Search among crystals of space group P3m1 that contain nitrogen for a target longitudinal speed of sound

This search looked among 12 crystals of space group P3m1 that contain nitrogen for one with a longitudinal speed of sound of 4.875 km/s, within 0.100 km/s. Candidates were calculated one after another using PET-OMat-S in UPET 0.3.1. The mean atomic mass of every candidate was already known and is listed below.

\begin{tabular}{lr}
\hline
candidate & mean atomic mass (u) \\
\hline
AlIn2N3 & 49.8 \\
Sc3Ga5N8 & 37.2 \\
ScGaInN3 & 45.3 \\
GaIn2AsN2 & 67.0 \\
Al3AsPN & 33.5 \\
Ta3MoN2 & 111.1 \\
TaVN2 & 65.0 \\
ZrTaNbN3 & 67.9 \\
ScAl3Ga2N6 & 29.1 \\
ScAlGaN3 & 30.6 \\
InSiCN & 42.2 \\
InBSbN & 65.3 \\
\hline
\end{tabular}

Among crystals of space group P3m1 that contain nitrogen, a higher mean atomic mass mostly went with a lower longitudinal speed of sound in earlier results, and the search made use of this. The first calculation, for ScAlGaN3, gave a longitudinal speed of sound of 8.603 km/s. The result was above the target, and the next candidate was chosen with a higher mean atomic mass. This was Ta3MoN2 (111.1 u), which gave 4.929 km/s. This crystal satisfied the target within the tolerance, and no further candidates were checked.